Which of the crystals of space group P-3m1 has the wanted maximum zone-centre phonon frequency without LO shift

Problem: which of 10 crystals of space group P-3m1 has a maximum zone-centre phonon frequency without LO shift of 641.23 cm⁻¹, to within 10.00 cm⁻¹? We calculate the maximum zone-centre phonon frequency without LO shift with SevenNet-0 in SevenNet, one candidate at a time. The table below lists the bulk modulus for each candidate, taken from earlier calculations.

<table>
<tr><th>candidate</th><th>bulk modulus (GPa)</th></tr>
<tr><td>MnFe2Ni9</td><td>180</td></tr>
<tr><td>Co2PdSi6</td><td>160</td></tr>
<tr><td>Fe3Co2Pd</td><td>144</td></tr>
<tr><td>Ni2PtSi6</td><td>157</td></tr>
<tr><td>Zr2MoN3</td><td>266</td></tr>
<tr><td>Cu5Au3Sb8</td><td>82</td></tr>
<tr><td>HfTiN2</td><td>279</td></tr>
<tr><td>Ba2TiNbTe6</td><td>30</td></tr>
<tr><td>VMnBi2</td><td>56</td></tr>
<tr><td>Mn3CdTe4</td><td>35</td></tr>
</table>

Among crystals of space group P-3m1, a higher bulk modulus has so far mostly gone with a higher maximum zone-centre phonon frequency without LO shift. This guides the choice of the next candidate.

Starting with MnFe2Ni9, we find a maximum zone-centre phonon frequency without LO shift of 291.94 cm⁻¹. The result is below target, so HfTiN2, with a higher bulk modulus of 279 GPa, is next. It gives 638.69 cm⁻¹. The search ends here, since this is the crystal we wanted.